## Finding the share of Zn replaced by Mg at which Zn5CdTe6 (Cm) reaches a target lattice parameter c

To find the share of Zn replaced by Mg at which the lattice parameter c of Zn5CdTe6 (Cm) is 7.4738 Å, within 0.0100 Å, I ran a series of calculations with r2SCAN in VASP. Runs are possible only at 0, 20, 60, 80 and 100 %, so that is the set of settings to choose from.

The first setting was 60 %, with a result of 7.3578 Å. This was below the target, but with only one run I could not tell which direction to take, so I tried 80 % next and got 7.4234 Å. On a straight line through the previous two points the target falls at about 95 %. Taking the nearest setting, 100 %, gave 7.4776 Å. Since this lies within the tolerance, the search was complete after three runs.